Selecting crystals that contain lanthanum by their formation energy: a worked example

This search goes through 12 crystals that contain lanthanum to find one with a formation energy of -1.21 eV/atom, within 0.10 eV/atom. Candidates are calculated one by one with r2SCAN, using VASP 6.6.1.

The table below lists the mean atomic mass of each candidate, which is already known.

```
candidate          mean atomic mass (u)
LaGaAu2O4 (C2/m)                   83.3
LaAl2As2 (P-3m1)                   68.5
La2YNbO7 (Ama2)                    52.0
La3ZnTl2 (P-3m1)                  148.5
La9Pd4Pt2 (P1)                    137.7
La2ScAlO6 (R-3)                    44.6
La2As (I4/mmm)                    117.6
LaZn3Si2 (P6/mmm)                  65.2
LaCoO3 (R-3c)                      49.2
LaO2 (I4/mmm)                      57.0
LaSc5Al2O12 (Cm)                   30.5
KLaHf2O6 (Amm2)                    63.1
```

Earlier results for crystals that contain lanthanum show that those with a higher mean atomic mass mostly have a higher formation energy. This rule guides the choice of the next candidate.

The first calculation is for LaSc5Al2O12 and gives -3.65 eV/atom. The result is below the target. The next choice is a crystal with a higher mean atomic mass: LaGaAu2O4, at 83.3 u. It gives -1.75 eV/atom. The value is short of the target, so a crystal with a higher mean atomic mass comes next. For La2As, with 117.6 u, the result is -1.17 eV/atom. This crystal meets the target of -1.21 eV/atom within the tolerance. The search ends here, after three runs.